# Finding the pressure at which ZnTe (wurtzite) reaches a target minimum direct gap

The task is set for ZnTe (wurtzite). At which pressure does its minimum direct gap come to 1.837 eV, within 0.020 eV? Calculations with WC in SIESTA are used to answer this. Only the settings 0, 2, 4 and 6 GPa are available for runs.

The search is started at 0 GPa. The result is 1.536 eV. Too low a value was returned by the first run. That run had been made at an extreme setting. For this reason the remaining candidates all lie on one side, and 2 GPa is taken next. The result is 1.699 eV. The target is placed at about 3.7 GPa by a straight line through the last two runs. The run at 4 GPa, the nearest setting, gives 1.841 eV. The tolerance is met, so no further runs are needed.

The runs are collected in the table below. They are given in the order in which they were carried out.

| pressure (GPa) | minimum direct gap (eV) |
|---|---|
| 0 | 1.536 |
| 2 | 1.699 |
| 4 | 1.841 |